### Finding a crystal with a given band gap among crystals that contain zinc

There are 8 crystals that contain zinc to choose from. We want a band gap of 3.16 eV, with a tolerance of 0.09 eV. VASP computes one candidate at a time with SCAN. A separate relaxation with HSE06 gave the crystal structures.

The mean atomic mass is known for all candidates. The table gives it.

| candidate | structure | mean atomic mass (u) |
|---|---|---|
| Sc2ZnO4 | R3m | 31 |
| ZnAgAsO4 | I-4 | 45 |
| ZnGeO3 | R-3 | 37 |
| MgZnSe2 | R3m | 62 |
| TaZn2N3 | Cmc2_1 | 59 |
| Zn2InCuS4 | I-42m | 55 |
| ZnAgSbO4 | I-4 | 51 |
| ZnGeAs2 | I-42d | 72 |

Among crystals that contain zinc, a higher mean atomic mass mostly goes with a smaller band gap. Earlier results show this. We use it to pick the next candidate.

1. We start with MgZnSe2. The result is 2.11 eV.
2. This is too low. So a crystal with a lower mean atomic mass comes next. That is ZnAgSbO4, with a mean atomic mass of 51 u. It gives 0.71 eV.
3. ZnAgSbO4 did not behave as expected. Its value moved away from the target. The mean atomic mass alone does not decide the result. We continue. To bring the value up I chose Sc2ZnO4, with a lower mean atomic mass (31 u). It gives 3.21 eV.

This crystal meets the target of 3.16 eV. The search stops here.